Finding the pressure that gives WSi2 (I4/mmm) a chosen volume per atom

Let me now determine at which pressure the volume per atom of WSi2 (I4/mmm) equals 13.10 Å³ to within 0.02 Å³. I calculate it with r2SCAN, running the unnamed code. For this question I work with the settings 0, 2, 4 and 6 GPa only, because those are the ones at which a run can be done.

The first run, at 2 GPa, gives 13.30 Å³.

Since the value is too high and pressure lowers the volume per atom, I shift to 6 GPa. The result there is 13.09 Å³.

That meets the target 13.10 Å³ within the tolerance, and I stop.